Searching over share of Ge replaced by Si for a target Young's modulus in Pt3Ge2 (Cmcm)

For Pt3Ge2 (Cmcm), we look for the share of Ge replaced by Si that gives a Young's modulus of 161 GPa (within 1 GPa). Calculations with MACE-MPA-0 in MACE 0.3.16 will tell us. The available settings are 25, 50, 75 and 100 %. No values in between can be computed here.

The first run is at 25 %. It gives 147 GPa.

The first run sat at the edge of the available settings. Its result was too low, so every remaining candidate lies on one side. We try 50 % and get 151 GPa.

The last step went the right way, but not far enough. So we go further, to 75 %. It gives 160 GPa.

That meets the tolerance. No further runs are needed.

Below, each run appears once, in the order in which it was made.

```
share replaced (%)  Young's modulus (GPa)
25                                    147
50                                    151
75                                    160
```